For Sc3InN4 (Pmmm), which share of Sc replaced by Al gives a band gap of 1.62 eV? A result within 0.20 eV counts. We find out with PBE in Quantum ESPRESSO. The structures used here come from an earlier relaxation with LDA. Pick from 0, 33.3, 66.7 and 100 %. Those are the only settings we can run.

We start at 0 %. The result is 0.68 eV. Since the first setting was at the end of the list and gave a value that is too low, the remaining settings all lie on one side. We take 33.3 %. The result is 0.85 eV. The value moved toward the target, but not all the way. The next setting is 100 %, further on. There we get 2.85 eV. Draw a straight line through the last two results. It hits the target near 59 %. We run at 66.7 %, the closest setting we have, and get 2.05 eV. The target of 1.62 eV is bracketed by 33.3 % and 66.7 %, which are neighbouring settings. Both results still fall outside the tolerance. We report 66.7 % as the closest, with 2.05 eV. If we draw a straight line between the two results, the target sits at about 55 %.